Among 11 crystals that contain hafnium, we look for a Debye temperature of 733.65 K, to within 10.00 K, running r2SCAN in VASP 6.6.1 for one candidate after another. From earlier calculations, each candidate has a known volume per atom:

```
candidate	volume per atom (Å³)
HfCrC2 (P4/mmm)	11.0
Hf3AlN (Cmcm)	16.5
ZrHfSiGeO8 (I-4m2)	11.2
HfTiC2 (P4/mmm)	11.4
Hf2TeN2 (P-3m1)	16.2
HfTi3N4 (Pm-3m)	10.1
HfN (zinc blende)	14.5
Hf2SiGeO8 (I-4m2)	11.1
HfPtSi (Pnma)	16.0
HfS2 (Pca2_1)	19.6
HfC (rock salt)	12.4
```

Guiding the choice is a trend from earlier results for crystals that contain hafnium: those with a larger volume per atom mostly have a lower Debye temperature. With HfN as the starting point, the result is 398.06 K. Below target, so the search moves to a smaller volume per atom: HfTi3N4 at 10.1 Å³ gives 756.06 K. From the last two results, a straight line points to a volume per atom near 10.4 Å³. Running HfCrC2, at 11.0 Å³, gives 525.04 K. Outcome: no crystal found. The results and the guiding rule point to a volume per atom between 10.1 Å³ and 11.0 Å³ for the wanted crystal, with 733.65 K as the aim, yet no untried candidate lies in that interval. Runs made: three runs. Closest result: 756.06 K, for HfTi3N4.